Calculations with FLEUR MaX-R8.1, using PW91, are employed to determine the biaxial strain in the (0001) plane at which the minimum direct gap of GaAlN2 (P3m1) equals 2.93 eV to within 0.01 eV. The crystal structures had previously been relaxed with PBEsol. Calculations are, however, available only at -1, -0.5, 0, +0.5 and +1 %, so the answer must be drawn from these settings alone.

Starting at +1 %, one obtains 2.82 eV. At the extreme setting tried first, the value came out too low. This leaves only the settings on one side of it, and of these +0.5 % is the next to be tried, yielding 2.86 eV. Taking the last two results to lie on a straight line gives an estimate of about -0.38 %, and the run is made at the nearest available setting, -0.5 %. It gives 2.91 eV. A linear estimate from the last two points places the target near -0.90 %, so the next run is at -1 %, the closest setting available. It gives 2.93 eV. This falls within the tolerance, and the search concludes after four runs.

A complete record of the runs, in the order made, is given in the table below.

| strain (%) | minimum direct gap (eV) |
|---|---|
| 1 | 2.82 |
| 0.5 | 2.86 |
| -0.5 | 2.91 |
| -1 | 2.93 |